Goal: a lattice parameter c of 11.209 Å (within 0.005 Å) for MoN (P6_3/mmc), to be reached by adjusting the pressure. All runs used PET-OMAD-S in UPET. The runs were limited to 0, 4, 8 and 12 GPa. No other settings were possible.

Run 1 was made at 0 GPa and gave 11.301 Å. Since the value was too high and pressure usually shortens the lattice parameters, the setting was moved to 8 GPa. That run gave 11.238 Å. From a straight line through the last two points, the target lay at about 11.7 GPa. At 12 GPa, the nearest available setting, the result was 11.209 Å. The result lay within the tolerance, so the search stopped there.